### Picking a crystal from point defects in crystals that contain lithium by its substitution energy

This page records a search among 9 point defects in crystals that contain lithium for a substitution energy of 3.411 eV (tolerance 0.100 eV). Calculations were done one by one with PBE in the unnamed plane-wave code. I collected the change in volume per atom of the candidates from earlier calculations in this table:

```
candidate   crystal structure                                                              defect  change in volume (%)
Sr3LiSbO6                R-3c                                          Zn-doped, cell of 44 atoms                  1.59
LiZnFe2As2               P4mm                                          Ni-doped, cell of 24 atoms                 -1.84
LiAl                    Fd-3m                                          In-doped, cell of 32 atoms                  3.02
LiCrO2                   C2/m                                           F-doped, cell of 32 atoms                  1.51
LiCoO2                   R-3m  Pb-doped, +2% biaxial strain in the (0001) plane, cell of 52 atoms                  2.04
LiF                 rock salt                                          Cl-doped, cell of 54 atoms                  4.23
Li2ZrTeO6                  R3                                          Ni-doped, cell of 40 atoms                  1.56
LiAuTe                   Fddd                                          Mg-doped, cell of 24 atoms                 -3.42
Li2AuP               P6_3/mmc                                          Zn-doped, cell of 32 atoms                  0.30
```

The choice follows a trend seen earlier among point defects in crystals that contain lithium, where a larger change in volume per atom mostly goes with a higher substitution energy.

I began with F-doped LiCrO2 and got 1.015 eV. Since the result is below the target, I picked In-doped LiAl, with a larger change in volume per atom of 3.02 %. Its result is 1.231 eV. That is too low, so next is a crystal with a larger change in volume per atom: Cl-doped LiF, with 4.23 %. It gives 3.439 eV. This crystal fits the target within the tolerance, and I stopped the search after three runs.